### Solution sheet: strain along [001] under uniaxial stress and the volume per atom of Cd3HgSeS3 (Pm)

We look for the strain along [001] under uniaxial stress that brings the volume per atom of Cd3HgSeS3 (Pm) to 26.188 Å³. A deviation of 0.010 Å³ is allowed. The method is PBE+D3, in SIESTA. Runs are possible only at -1.5, 0, +1.5 and +3 %.

The first run is at +1.5 %. It gives 26.362 Å³. At this point the value is too high. The next setting follows from a known fact: stretching a crystal usually gives it more volume. So we take 0 %. This gives 26.274 Å³. The last two runs give a straight line. It reaches the target at about -1.5 %. We run at -1.5 %, the nearest setting, and get 26.186 Å³. This is within the tolerance. The search ends.